In this example we search among 9 crystals that contain copper. The goal is a Grüneisen parameter of 2.77, within 0.07. We run PET-OMAD-S calculations in UPET 0.3.1, one candidate after another. For each candidate, the formation energy has been calculated before. These values are collected below.

```
candidate             formation energy (eV/atom)
ZnCu2GeSe4 (I-42m)                         -0.34
Al2Cu (antifluorite)                       -0.18
CuAuSn (I4/mmm)                            -0.12
CuAu (P4/mmm)                              -0.06
Cu4IBr3 (P-43m)                            -0.29
YInCu2 (Heusler)                           -0.35
CuInS2 (I-42d)                             -0.51
AlCuS2 (I-42d)                             -0.84
AlGaCu2Se4 (I-4)                           -0.52
```

Earlier work on crystals that contain copper gives us a hint. If the formation energy is higher, the Grüneisen parameter is mostly larger as well. We follow this hint when choosing.

1. Let us begin with AlGaCu2Se4. Its Grüneisen parameter is 0.82.
2. This falls short of the target. Next we look for a higher formation energy. We take CuAu, whose formation energy is -0.06 eV/atom. It yields 2.77.

So this crystal matches the target of 2.77. We can stop the search now.